At which strain along [100] under uniaxial stress does the band gap of Si4GeSnN8 (Pm) reach 2.777 eV, within 0.009 eV? Calculations with PBE+D3 in SIESTA answer this. The structures come from an earlier relaxation with PBE. We can compute the crystal only at -2.4, -1.2, 0, +1.2 and +2.4 %.

The first run, at 0 %, gives 2.833 eV. This exceeds the target. A second setting, +2.4 %, tells us more: it gives 2.683 eV. A linear estimate from the last two results points to about +0.9 %. We run the closest setting, +1.2 %, and get 2.772 eV. The run at +1.2 %, with 2.772 eV, meets the target of 2.777 eV. The search takes three runs.

Here are all the runs, in the order they were made.

\begin{tabular}{lr}
\hline
strain (\%) & band gap (eV) \\
\hline
0 & 2.833 \\
2.4 & 2.683 \\
1.2 & 2.772 \\
\hline
\end{tabular}